# The change in volume per atom across point defects in crystals that contain oxygen and the search for a target value

Which of 9 point defects in crystals that contain oxygen has a change in volume per atom of 1.7 %, within 0.2 %? The change in volume per atom is calculated for one candidate at a time with RPBE in SIESTA. Earlier calculations provide the distance to the site's neighbours for every candidate. These values are collected below.

```
candidate  crystal structure                                             defect  mean distance to neighbours (Å)
Ba2SrPbO              P4/mmm  16.7% Zr, +3.6% biaxial strain in the (001) plane                             2.08
LiAuO                 I4/mmm                                             25% Pb                             2.59
Ba2Zr7O16                R-3                         Ta-doped, cell of 25 atoms                             2.04
BaSnO3      cubic perovskite                                            12.5% K                             3.08
SnO2                P4_2/mnm                         Sb-doped, cell of 24 atoms                             2.13
CrO2                  rutile                                           12.5% Fe                             1.92
Na6PbO5                 I4mm                                           16.7% Cd                             2.25
Zr3HfO8                 Pmm2                         Bi-doped, cell of 24 atoms                             2.28
Cu2S3O12                 R-3                         Zn-doped, cell of 34 atoms                             2.14
```

Among point defects in crystals that contain oxygen, a larger distance to the site's neighbours has mostly gone together with a larger change in volume per atom in earlier results, and the choice of candidates is guided by this.

Starting with Na6PbO5 with 16.7% Cd, we obtain a change in volume per atom of 5.6 %. Since the result is too high, the next candidate should have a smaller distance to the site's neighbours. We choose Ta-doped Ba2Zr7O16, with 2.04 Å, and obtain -1.3 %. From the last two results, a linear estimate suggests a distance to the site's neighbours of about 2.13 Å. We therefore calculate Sb-doped SnO2, whose distance to the site's neighbours of 2.13 Å is the closest left, and obtain 1.7 %. This crystal is therefore the one that was sought, and the search ends after three runs.